The task was to determine at which pressure Th5Sb3 (P6_3/mcm) has a lattice parameter a of 9.25 Å to within 0.02 Å. I answered it with PET-MAD-S 1.6 runs in UPET. My runs are restricted to a fixed set of settings, namely 0, 2, 4 and 8 GPa.

I started at 8 GPa and obtained 8.97 Å. So far the result is too low. It is known that pressure usually shortens the lattice parameters. On that basis I continued with 2 GPa, which gave 9.24 Å. With 9.24 Å at 2 GPa, the target of 9.25 Å is met after two runs.